## Matching a prescribed elastic constant C11 within a set of crystals that contain silicon

Among 10 crystals that contain silicon, we search for one with an elastic constant C11 of 69 GPa within 10 GPa. Candidates are computed one by one using SevenNet-l3i5 in SevenNet 0.13.0. As a starting point, the table below gives the volume per atom of each candidate from earlier calculations.

```
candidate,volume per atom (Å³)
LiSiBS4 (I-4),18.588
Si4SnC5 (P3m1),11.596
Si3Pb4C (P3m1),28.668
NbVSi3C5 (P3m1),11.424
BaSc4Si3 (P4/mmm),24.217
Si3N4 (I-43d),9.749
Hf2V2SiGe (P4mm),16.346
Si14GeSn (P-4m2),21.392
Co2NiRuSi8 (P4/mmm),13.464
KScSiO4 (P6_3),17.516
```

Earlier results for crystals that contain silicon indicate that those with a larger volume per atom mostly have a lower elastic constant C11, which is used to guide the search. The first candidate, Si14GeSn, gives an elastic constant C11 of 142 GPa. A larger volume per atom is needed, and BaSc4Si3 (24.217 Å³) is calculated next, returning 95 GPa. Since the value is too high, Si3Pb4C is tried next, having a larger volume per atom of 28.668 Å³. It yields 71 GPa. This crystal is the one sought, and the search ends after three runs.